To establish the strain along [1-100] under uniaxial stress that gives Si2GeN4 (R3m) a band gap of 3.56 eV (tolerance 0.01 eV), a series of HSE06@PBE calculations was performed with GPAW. The structures were not relaxed in this step but had already been optimised with PBE. Runs are available at -2.4, -1.2, 0, +1.2 and +2.4 % and at no other settings.

The first calculation, at 0 %, gave 3.72 eV. As this exceeds the target and the direction of change was not yet known, we performed a further calculation at -2.4 %, which yielded 3.75 eV. The last step moved in the wrong direction, so the next calculation was made on the other side, at +1.2 %. It gave 3.64 eV. A straight line through the last two points reaches the target at about +3.8 %. The nearest available setting is +2.4 %, which gave 3.56 eV. The result is within the tolerance, and no further runs were needed. In total the search took four runs.